We search 12 crystals of space group P3m1 for one with a minimum optical phonon frequency of 45 cm⁻¹ within 2 cm⁻¹, calculating the minimum optical phonon frequency with MACE-MPA-0 in MACE 0.3.16 for one candidate at a time. For each candidate, the bulk modulus is known from earlier calculations and appears in the table below.

| candidate | bulk modulus (GPa) |
|---|---|
| HfCo2Cu | 113.68 |
| NbMo3C2N2 | 378.44 |
| ZrTiWN3 | 265.09 |
| Cd8TeSe3S4 | 42.85 |
| AlGa2Sb2As | 53.37 |
| NiPdPt | 199.83 |
| InBAsN | 73.23 |
| FeCoPd | 155.00 |
| MnFe2PtGe2 | 65.39 |
| Mg6TeSe3S2 | 46.89 |
| TiTa2Co8Mo | 200.09 |
| ZrTiVN3 | 245.17 |

For crystals of space group P3m1, earlier results link a higher bulk modulus to a higher minimum optical phonon frequency in most cases, which directs the search.

1. A first calculation for InBAsN gives 78 cm⁻¹.
2. The value exceeds the target, and we choose Cd8TeSe3S4, whose bulk modulus is lower at 42.85 GPa. It gives 17 cm⁻¹.
3. A linear estimate from the last two points suggests a bulk modulus near 56.79 GPa. The closest remaining candidate is AlGa2Sb2As, at 53.37 GPa, giving 40 cm⁻¹.
4. To bring the value up, we select MnFe2PtGe2, whose bulk modulus of 65.39 GPa is higher, and obtain 44 cm⁻¹.

We reach the target with MnFe2PtGe2, at 44 cm⁻¹, after four runs in total.